We search 12 crystals of three elements for one with a maximum zone-centre phonon frequency without LO shift of 784 cm⁻¹, within 10 cm⁻¹. Each candidate is calculated separately with PBEsol+D3(BJ) in the unnamed plane-wave code.

Earlier calculations provide the following values of volume per atom for the candidates.

| candidate | structure | volume per atom (Å³) |
|---|---|---|
| Sb2Te2S | R3m | 26.971 |
| WMoS4 | P-6m2 | 16.412 |
| Mg2SnO4 | spinel | 11.073 |
| Mg2ZnO3 | P-3m1 | 9.238 |
| AlAuS2 | P6_3/mmc | 18.382 |
| AlAgO2 | P6_3/mmc | 10.721 |
| Mg2TiO4 | spinel | 10.289 |
| KNbO3 | P4mm | 12.549 |
| Mg2SiO4 | spinel | 9.240 |
| Mg2Al2Se5 | P-3m1 | 22.013 |
| AlCuS2 | P6_3/mmc | 17.639 |
| AlCuO2 | P6_3/mmc | 9.696 |

Earlier results for crystals of three elements show that a larger volume per atom mostly goes with a lower maximum zone-centre phonon frequency without LO shift. This guides the choice.

1. We start with Mg2SiO4, which gives 825 cm⁻¹.
2. Above target. Mg2TiO4 has a larger volume per atom, 10.289 Å³, and gives 782 cm⁻¹.

The result meets the target of 784 cm⁻¹, so this is our crystal.